# Thickness of a film with (001) faces required for a target electron affinity in Zr2N2O (Pnma)

The question was at which thickness of a film with (001) faces the electron affinity of Zr2N2O (Pnma) reached 3.3 eV, within 0.1 eV. It was answered with PBEsol calculations in VASP 6.6.1. Runs were available for 4.2, 8.4, 12.6 and 16.8 Å, and only for these.

At 8.4 Å, the starting point, the result was 3.7 eV.
A second run was made at 4.2 Å, because the value was too high and one run did not show the direction. This run gave 3.3 eV.
With this the target of 3.3 eV was met within the tolerance, and the search stopped.